### Search among crystals of three elements for a given maximum zone-centre phonon frequency without LO shift

Which of 10 crystals of three elements has a maximum zone-centre phonon frequency without LO shift of 236 cm⁻¹ within 10 cm⁻¹ is determined by PET-OMat-S calculations in UPET 0.3.1, one candidate at a time. The table lists the volume per atom of the candidates, taken from earlier calculations.

```
candidate	volume per atom (Å³)
Fe9Co5Ni2 (P4/mmm)	11.5
Ru4GeSn (P-6)	15.8
CrGeTe2 (Pnnm)	25.9
Ti5Al3N8 (C2/m)	9.2
Mg5Co9As7 (P-6)	14.1
Ta3V3Sb2 (Pmm2)	17.1
TlCuSe2 (I-42d)	26.6
Co3Cu3Bi2 (Amm2)	15.6
CaCuAs (P6_3/mmc)	20.2
Nb3V2N5 (I4/mmm)	10.3
```

Among crystals of three elements, a larger volume per atom has mostly gone with a lower maximum zone-centre phonon frequency without LO shift in earlier results. The search uses this as a guide. We start with Ti5Al3N8, which gives 676 cm⁻¹. The result is too high. Next is CrGeTe2, whose volume per atom is larger (25.9 Å³), giving 181 cm⁻¹. The value is below the target. A candidate with a smaller volume per atom, Ta3V3Sb2 at 17.1 Å³, gives 250 cm⁻¹. Linear estimation from the last two results suggests a volume per atom near 18.9 Å³. Among the remaining crystals, CaCuAs with 20.2 Å³ is closest and gives 238 cm⁻¹. This lies within tolerance, so this crystal is the one sought.